Locating a chosen volume per atom within crystals of space group I-42m

Among 12 crystals of space group I-42m, I searched for one whose volume per atom equals 14.920 Å³ to within 0.800 Å³, using r2SCAN calculations in VASP, one candidate at a time. The mean atomic mass of each candidate is already known and is listed in the following table.

| candidate | mean atomic mass (u) |
|---|---|
| GaCd2AgS4 | 66.33 |
| ZnIn2SnSb4 | 112.60 |
| CdCu2SnS4 | 60.81 |
| SrCaHf2O6 | 58.07 |
| Ga4SbAsP2 | 67.19 |
| CdAg2SnTe4 | 119.66 |
| CaLi2SiO4 | 18.25 |
| AlCo4Si3Ge4 | 53.12 |
| Cd2GeSnAs4 | 89.48 |
| Cu2HgPbTe4 | 130.66 |
| Ag3PTe4 | 108.12 |
| LaLuY2O6 | 58.77 |

I picked the next candidate using a trend seen in earlier results for crystals of space group I-42m, where those with a higher mean atomic mass mostly also have a larger volume per atom.

The first candidate is CdAg2SnTe4, whose volume per atom comes out as 33.933 Å³.

To bring the result down, I turned to AlCo4Si3Ge4, which has a lower mean atomic mass of 53.12 u. Its result is 13.699 Å³.

Drawing a straight line through the two most recent results gives a mean atomic mass of roughly 57.14 u. I therefore calculated SrCaHf2O6 (58.07 u), the nearest candidate left, and obtained 13.194 Å³.

Against the rule of thumb, SrCaHf2O6 moved the result away from the target. The mean atomic mass evidently does not determine the outcome alone, and the search continued. To raise the result, I turned to GaCd2AgS4, which has a higher mean atomic mass of 66.33 u. Its result is 23.484 Å³.

A linear estimate from the last two points gives a mean atomic mass of about 59.46 u, so I chose LaLuY2O6, whose mean atomic mass of 58.77 u is the nearest among the remaining candidates. This gives 14.721 Å³.

The search therefore ends here, with this crystal as the one sought.